Finding the thickness of a film with (001) faces that gives Nb (bcc) a chosen surface energy

Using PET-MAD-S 1.6 in UPET, we search for the thickness of a film with (001) faces at which the surface energy of Nb (bcc) comes to 2.515 J/m², allowing a deviation of 0.003 J/m². The calculations cover only the settings 6.6, 11.6, 16.5 and 21.5 Å.

The first run, at 21.5 Å, gives 2.505 J/m². An extreme setting starts the search, and its result falls short of the target. This leaves candidates on one side only. Among them, 16.5 Å comes next and gives 2.506 J/m².

We continue in the same direction, since the last step does not go far enough, and run at 6.6 Å. This gives 2.634 J/m². The results at 6.6 Å and 16.5 Å bracket the target. We therefore calculate at 11.6 Å, between them, and find 2.513 J/m². With this value inside the tolerance, the search stops. It takes four runs in all.